Among 15 crystals of space group Imm2, one is sought with a minimum direct gap of 4.650 eV, within 0.200 eV. Since each minimum direct gap must be calculated with TASK in GPAW 26.7.0, the candidates are taken one by one. The geometries entering these calculations come from an earlier relaxation with r2SCAN. For all candidates, the mean atomic mass is known in advance:

| candidate | mean atomic mass (u) |
|---|---|
| Al2Ga3As5 | 64 |
| Al3AsP2 | 36 |
| Al2Ga3Sb5 | 87 |
| MgZn2Se2S | 58 |
| AlIn2As3 | 80 |
| CdHg2Se2S | 117 |
| Ga3AsP2 | 58 |
| SrCaZr2O6 | 41 |
| ZrHfSi2O8 | 38 |
| Zn2HgSe2S | 87 |
| SrCaTi2O6 | 32 |
| HfWSi2O8 | 46 |
| P3N5 | 20 |
| YScAlN3 | 34 |
| GeBi2Te2Se2 | 129 |

In earlier results for crystals of space group Imm2, the mean atomic mass and the minimum direct gap mostly move in opposite directions: a higher mean atomic mass goes with a smaller minimum direct gap. This is used to select the next candidate.

We begin with Al2Ga3As5, which gives 2.278 eV. Since the value lies below the target, SrCaTi2O6 follows, with its lower mean atomic mass of 32 u. It yields 3.027 eV. The result falls short of the target. The next candidate therefore has a lower mean atomic mass: P3N5 (20 u), which gives 4.514 eV. This crystal is therefore the one that was sought, and the search ends here.